Using biaxial strain in the (001) plane to adjust the mean nearest-neighbour distance of Mg6SnTe3S4 (Immm)

For Mg6SnTe3S4 (Immm), the mean nearest-neighbour distance depends on the biaxial strain in the (001) plane. We look for the setting that gives 2.6375 Å, within 0.0010 Å, using PET-OMAD-S+D3(BJ) in UPET. The available settings are limited to -0.5, 0, +0.5 and +1 %. Other settings cannot be computed.

We start at 0 %. The result is 2.6237 Å.

Here the result is too low. Since stretching a crystal usually moves its atoms apart, we can tell where to look rather than guess. The next run uses +1 %, and it yields 2.6373 Å. This is within the tolerance of the target, so the search ends after two runs.